One by one, 10 crystals of space group R3m can be calculated with PET-OMAD-S in UPET 0.3.1. The question is which of them has an entropy at 298 K of 21 J/(K·mol of atoms), within 1 J/(K·mol of atoms). From earlier calculations, the mean nearest-neighbour distance of each candidate is already known:

```
candidate  mean nearest-neighbour distance (Å)
ScGaAsP                                   2.43
ZnCdO2                                    2.01
MgPbTeSe                                  2.91
BaTiO3                                    2.05
AlN                                       1.89
Al2AsP                                    2.39
GeTe                                      2.84
ZnCdSe2                                   2.49
GaInAsP                                   2.43
MgSe                                      2.57
```

The search is guided by earlier results for crystals of space group R3m, in which a larger mean nearest-neighbour distance usually came with a higher entropy at 298 K.

The first candidate is GeTe, with an entropy at 298 K of 44 J/(K·mol of atoms).

The value is above the target, so the next choice is BaTiO3, with a smaller mean nearest-neighbour distance of 2.05 Å, and it gives 22 J/(K·mol of atoms).

The value lies within the tolerance, which makes this crystal the answer to the search.